For Li3Ni3TeO8 (R-3m), a density of 5.306 g/cm³ is wanted, within 0.009 g/cm³. The biaxial strain in the (0001) plane that gives it is found from PBEsol calculations in VASP. The runs are limited to -2.4, -1.6, -0.8 and 0 %.

First, -1.6 % is tried. It gives 5.240 g/cm³.

The present value is too low. The side to search is set by a known relation: stretching a crystal usually lowers its density. Accordingly -2.4 % is used. It yields 5.304 g/cm³. The run at -2.4 % gives 5.304 g/cm³. The target is met. The search took two runs.